The strain along [010] under uniaxial stress is sought at which the volume per atom of RuAs2 (Pnnm) reaches 17.04 Å³, within 0.02 Å³. This is answered by calculations with r2SCAN in the unnamed plane-wave code. Runs are possible only at -1.5, -0.75, 0, +0.75 and +1.5 %.

At 0 %, a first value of 16.86 Å³ is obtained. The present value is too low. The side to search is set by a known relation: stretching a crystal usually gives it more volume. Accordingly +0.75 % is used. It yields 16.94 Å³.

A straight line through the last two results points to about +1.69 %. The closest available setting, +1.5 %, gives 17.03 Å³. The target of 17.04 Å³ is therefore reached within the tolerance. The search stops here.